Determination of the strain along [1-100] under uniaxial stress that yields a target density in Te (P3_221)

We determine the strain along [1-100] under uniaxial stress at which the density of Te (P3_221) reaches 6.74 g/cm³ to within 0.01 g/cm³, using PBE+D3(BJ) calculations performed with VASP 6.6.1. In the present work, only the settings -4.5, -3, -1.5 and 0 % were accessible to calculation.

The search starts at 0 % and returns 6.61 g/cm³.

The current value is too low. As stretching a crystal usually lowers its density, the appropriate next setting is -3 %, for which the calculation returned 6.70 g/cm³.

The straight line through the preceding two runs meets the target at roughly -4.3 %. At the nearest available setting, -4.5 %, the result is 6.74 g/cm³.

This falls within the tolerance, and the search is accordingly concluded.